Among 11 crystals that contain calcium, one with a bulk modulus of 106 GPa, within 4 GPa, is sought. Each candidate gets a separate MACE-MPA-0 calculation in MACE 0.3.16. For each candidate, the formation energy from earlier calculations is as follows:

| candidate | structure | formation energy (eV/atom) |
|---|---|---|
| CaLiBi | half-Heusler | -0.6919 |
| SrCaGe2O6 | Pmma | -2.3385 |
| Ca4As2Se | P-6m2 | -1.1537 |
| Ca2MgO3 | P-3m1 | -2.9424 |
| CaLa2HfZn4 | R-3m | -0.2167 |
| CaCdO2 | P4/mmm | -2.1439 |
| Ba3Ca3Hg4 | Amm2 | -0.4261 |
| BaSrCa2Sb2O | I4mm | -1.6928 |
| K2Ca2AsP | P4mm | -0.8260 |
| Ba2CaAs2 | Cmc2_1 | -1.1294 |
| CaBe6CdS8 | P-42m | -0.9399 |

The choice draws on earlier results for crystals that contain calcium: there, a higher formation energy usually comes with a lower bulk modulus. For CaBe6CdS8, the first candidate, the bulk modulus comes out as 71 GPa. This is too low, so the next candidate has a lower formation energy: BaSrCa2Sb2O, at -1.6928 eV/atom. It gives 43 GPa. The value of BaSrCa2Sb2O went the wrong way, so the formation energy does not settle the result on its own. The search continues. A lower formation energy should raise the result, so Ca2MgO3 (-2.9424 eV/atom) follows and gives 115 GPa. The value exceeds the target, which points to a higher formation energy. SrCaGe2O6, with -2.3385 eV/atom, gives 160 GPa. Against the rule of thumb, SrCaGe2O6 lands further from the target. The formation energy alone does not decide the outcome, and the search continues. A higher formation energy should lower the result, so CaCdO2 (-2.1439 eV/atom) follows and gives 105 GPa. With this result, the crystal sought is found after five runs.